**Finding the biaxial strain in the (0001) plane at which La2In (P6_3/mmc) reaches a target mean nearest-neighbour distance**

Question: what biaxial strain in the (0001) plane gives La2In (P6_3/mmc) a mean nearest-neighbour distance of 3.364 Å, within 0.002 Å? The runs below use MACE-MPA-0 as implemented in MACE 0.3.16. Available settings: 0, +1, +2 and +3 %. Calculations at other settings are not possible.

I start at 0 % and obtain 3.350 Å.

My current result is too low, and stretching a crystal usually moves its atoms apart. I therefore chose +1 % and obtained 3.365 Å. This meets the target within the tolerance, which ends the search after two runs.